Which of 12 point defects in crystals that contain selenium has a change in volume per atom of 0.91 %, within 0.10 %, is examined here with PBE+D3(BJ) in the unnamed code, the change in volume per atom being calculated for one candidate at a time. For each candidate, the distance to the site's neighbours obtained in earlier calculations is given in the table below.

```
candidate    crystal structure                      defect  mean distance to neighbours (Å)
W4Se5S3                     Cm  As-doped, cell of 24 atoms                           2.5485
TaW3Se4S4                 P3m1  Sb-doped, cell of 36 atoms                           2.7211
ZrTi2Se5S                 P3m1                       5% Bi                           2.9418
AlGaIn2Se3S               P3m1  Fe-doped, cell of 32 atoms                           2.3900
Ti2VSe2S4                 P3m1  Cl-doped, cell of 36 atoms                           2.4849
GaInTeSe                    Cm  Sb-doped, cell of 32 atoms                           2.7329
Hf4SeS7                   P3m1  As-doped, cell of 36 atoms                           2.6423
ZrSnSe2S2                 P2/m  Bi-doped, cell of 24 atoms                           3.0329
Ga2GeSe                    R3m  Sn-doped, cell of 64 atoms                           2.6265
GaIn3Se4                  P3m1  Sn-doped, cell of 32 atoms                           2.7651
ZrTiSe2S2                 P3m1  Br-doped, cell of 36 atoms                           2.7870
TaSnSe4                  P-3m1  Zr-doped, cell of 24 atoms                           2.6999
```

For point defects in crystals that contain selenium, it is known from earlier results that the change in volume per atom is mostly larger where the distance to the site's neighbours is larger. This relation served as a guide in the search.

The first crystal examined is Bi-doped ZrSnSe2S2, and its change in volume per atom is 1.41 %. To lower the result, a crystal with a smaller distance to the site's neighbours is selected: ZrTi2Se5S with 5% Bi (2.9418 Å). Its calculation yields 0.90 %. This crystal meets the target within the tolerance and is thus the one being looked for.